Goal: find a crystal among 10 crystals of three elements with a volume per atom of 12.48 Å³ ± 0.30 Å³. Each candidate gets its own PBE run in VASP.

Known mean atomic mass for all candidates:

| candidate | structure | mean atomic mass (u) |
|---|---|---|
| Hf4Mn7Si6 | Im-3m | 75 |
| Fe2Co2Pd3 | I4mm | 78 |
| Cd3SnTe4 | Imma | 121 |
| YFe4P2 | P4_2/mnm | 53 |
| Fe3Mo3B | Fd-3m | 67 |
| Al2CO | P-6m2 | 20 |
| Ti3SnO8 | R-3 | 33 |
| BNO4 | P3_121 | 15 |
| Mg2SiO4 | Pnma | 20 |
| Ta6ZnNi | Pm-3 | 151 |

Among crystals of three elements, a higher mean atomic mass has mostly gone with a larger volume per atom in earlier results, so the search uses that as a guide.

1. Hf4Mn7Si6 goes first and comes out at 14.34 Å³.
2. Too high. Going to a lower mean atomic mass, I picked Fe3Mo3B (67 u), which gives 12.27 Å³.

That is the one. Finished after two runs.